**Finding the strain along [001] under uniaxial stress at which FeCo3Ni3Pt (P4mm) reaches a set mean nearest-neighbour distance**

For FeCo3Ni3Pt (P4mm) I look for the strain along [001] under uniaxial stress that brings the mean nearest-neighbour distance to 2.4957 Å, give or take 0.0009 Å, using PET-OMat-S in UPET 0.3.1. My calculations are restricted to -1, 0, +1 and +2 %, so the answer has to come from those runs.

Run 1, at 0 %, gives 2.5025 Å.

The value so far is too high. Since stretching a crystal usually moves its atoms apart, I moved to -1 %, which gives 2.4956 Å.

That is inside the tolerance, and I need no further runs.